### The ionisation energy of films with (11-20) faces: locating a target value

The question to be answered is which of 12 films with (11-20) faces has an ionisation energy of 5.098 eV, within 0.100 eV. The ionisation energy is calculated for one candidate at a time with PBEsol in GPAW. The band gap of each candidate is known from earlier calculations and is listed in the table below.

| candidate | crystal structure | film | band gap (eV) |
|---|---|---|---|
| CdPbSeS(11-20) | R3m | 4.1 Å | 1.765 |
| ScAlN2(11-20) | R-3m | 4.5 Å | 0.177 |
| Pb2TeS(11-20) | R-3m | 8.7 Å | 1.045 |
| BaTlSiH(11-20) | P3m1 | 9.0 Å | 0.444 |
| LiGaS2(11-20) | P3m1 | 3.8 Å | 3.155 |
| Ti2SiO3(11-20) | – | 8 Å, Si at the surface | 0.338 |
| Ba2CaF6(11-20) | P-3m1 | 4.2 Å | 5.827 |
| ZnHgTeSe(11-20) | R3m | 6.4 Å | 1.209 |
| GeSe(11-20) | R3m | 21.5 Å | 0.399 |
| Zn5Si5C5S3O2(11-20) | – | 8 Å, O at the surface | 0.491 |
| ZnHgS2(11-20) | P3m1 | 7.9 Å | 1.565 |
| In2SbP(11-20) | R3m | 4.4 Å | 1.462 |

Earlier results for films with (11-20) faces show a tendency for a larger band gap to go with a higher ionisation energy, and this tendency guides the search.

The search is begun with LiGaS2(11-20), for which 6.570 eV is obtained.

Since the result exceeds the target, the next candidate should have a smaller band gap. Pb2TeS(11-20) is chosen (1.045 eV), and 4.741 eV is obtained.

A straight line through the last two results puts the target at a band gap of about 1.457 eV. Of the remaining candidates, In2SbP(11-20) comes nearest (1.462 eV), and it gives 5.104 eV.

This result is within the tolerance of the target, so the search among the crystals is complete.